# Results of the formation energy search over crystals of space group Cc

Among 9 crystals of space group Cc, I looked for one with a formation energy of −0.15 eV/atom, within 0.03 eV/atom, calculating one at a time with PBEsol in SIESTA.

For guidance I had the mean atomic mass of all candidates already, as in this table.

```
candidate,mean atomic mass (u)
TiAlWSn3,102.47
AlTlAsP,84.31
InCuTeS,84.51
Al2Ga2CO4,29.94
AlGaTeS2,57.69
PtGeO3,63.14
ZrSnTeSeS2,80.10
TiAl2WSn2,87.18
MgCd3Te4,108.99
```

Earlier results for crystals of space group Cc show that those with a higher mean atomic mass mostly have a higher formation energy as well, so I used that to guide the choice.

The first candidate was AlGaTeS2, and its formation energy came out as −0.75 eV/atom. Too low, so I picked AlTlAsP, whose mean atomic mass of 84.31 u is higher. Its result was −0.15 eV/atom. Since this is within the tolerance, this crystal is the answer, found after two runs.